Among 10 crystals that contain sulfur, we look for a minimum direct gap of 8.427 eV, within 0.090 eV. One candidate at a time, mBJ calculations in VASP give the minimum direct gap. We take the structures from an earlier relaxation with PBEsol. The following table gives the mean atomic mass, known in advance, for each candidate.

\begin{tabular}{lrr}
\hline
candidate & structure & mean atomic mass (u) \\
\hline
Zn2Cd3Se2S3 & R3m & 72.21 \\
MgSO4 & Cmcm & 20.06 \\
MgZnPbS3 & P3m1 & 65.51 \\
Ba2MgSO6 & Fm-3m & 42.70 \\
Rb2S & Pnma & 67.67 \\
Cd7Se6S & Imm2 & 92.34 \\
KLiS2 & P6\_3/mmc & 27.54 \\
La2SO2 & P-3m1 & 68.38 \\
ZnS & zinc blende & 48.72 \\
Zn2HgSe2S & I-4m2 & 86.89 \\
\hline
\end{tabular}

We choose candidates using a trend from earlier results for crystals that contain sulfur: where the mean atomic mass is higher, the minimum direct gap is mostly smaller.

We begin with La2SO2 and obtain a minimum direct gap of 4.095 eV.

Since the value is too low, we try MgSO4, which has a lower mean atomic mass (20.06 u). It gives 8.417 eV.

So this crystal is the one we look for, found after two runs.